Calculations with PBE in GPAW are used to determine the biaxial strain in the (0001) plane at which the strain normal to the plane of Ge3Sn (P-3m1) equals 0.56 %, within a tolerance of 0.06 %. Calculations can be carried out only at the following settings: -1.6, -0.8, +0.8 and +1.6 %.

A first calculation is made at -0.8 %. The result is 0.27 %.
Because the current value is too low and a crystal that is stretched in a plane usually gets thinner across it, the setting is moved accordingly. The run at -1.6 % gives 0.55 %.
The search ends here after two runs: -1.6 % gives 0.55 %, which meets the target.